The question is which of the 14 crystals that contain boron reaches an estimated Vickers hardness of 51 GPa within 1 GPa. Each candidate gets its own calculation with PET-OMAD-S in UPET 0.3.1. For each candidate, the bulk modulus is already known from earlier calculations. The values follow.

```
candidate	structure	bulk modulus (GPa)
BAs	wurtzite	141
Al2B4Sb2AsP3	Cm	101
GaBN2	R3m	242
InB7As3P5	Cm	129
B3PN2	I-4m2	260
Ga2BSb3	P3m1	60
Ga5BP2N4	P3m1	146
BN	zinc blende	364
In4B2Sb3P3	P3m1	65
AlB2N3	Cmc2_1	290
GaIn4BP6	Cm	74
Al3Ga2BP6	P3m1	87
Al3Ga2BSb6	P3m1	54
Al2BAsP2	Imm2	94
```

Earlier results on crystals that contain boron give a trend. Where the bulk modulus is higher, the estimated Vickers hardness is mostly higher. The choice of candidate follows it.

First comes InB7As3P5, with an estimated Vickers hardness of 14 GPa. The result lies below the target. Next is BN, with a higher bulk modulus of 364 GPa. It gives 51 GPa. This is the crystal sought. The search took two runs.